For Ti (hcp), the isotropic strain is to be found at which the pressure equals −3.3 GPa within 0.6 GPa. To this end, a series of calculations is performed in the unnamed code with LDA. Runs were possible at -3, -2.5, -2, -1, -0.5, +0.5, +1, +1.5, +2, +2.5 and +3 % only, and the discussion below is confined to these settings.

Beginning at −0.5 %, the first run returns 1.9 GPa.

At +1 %, the calculation gives −3.6 GPa. This setting was selected because the preceding value was too high and because compressing the lattice raises the pressure.

This is sufficiently close to the target value of −3.3 GPa, and the search ends here.